The volume per atom of MgZnO2 (P4/mmm) depends on the biaxial strain in the (001) plane. We look for the setting that gives 9.61 Å³, within 0.02 Å³. Each run uses AM05 in SIESTA 5.4.2. The runs exist for -1.2, 0, +1.2 and +2.4 %, and for no other settings.

The search starts at +2.4 %, with a result of 9.92 Å³.

Physics points the way here: stretching a crystal usually gives it more volume. With the value too high, we pick +1.2 %. The result is 9.77 Å³.

We draw a straight line through the last two results. It hits the target near -0.1 %. We run at 0 %, the closest setting, and get 9.62 Å³.

We are within the tolerance now, and the search stops after three runs.